### Finding the thickness of a film with (0001) faces at which Ru (hcp) reaches a target density of states near the Fermi level

We want a density of states near the Fermi level of 1.263 states/eV per atom for Ru (hcp), within 0.020 states/eV per atom. The setting to change is the thickness of a film with (0001) faces. All runs are PBEsol calculations in Quantum ESPRESSO. We did not relax the structures again. They had been relaxed with PBE before. The available settings are 4.3, 8.6, 12.9 and 17.2 Å. Runs at any other setting are not possible.

Our first calculation is at 17.2 Å. It yields 1.007 states/eV per atom. The first setting lies at the end of the range. Its value is too low. So the search continues on the one side that is left, with 8.6 Å. This gives 1.251 states/eV per atom. This meets the target. The search is over after two runs.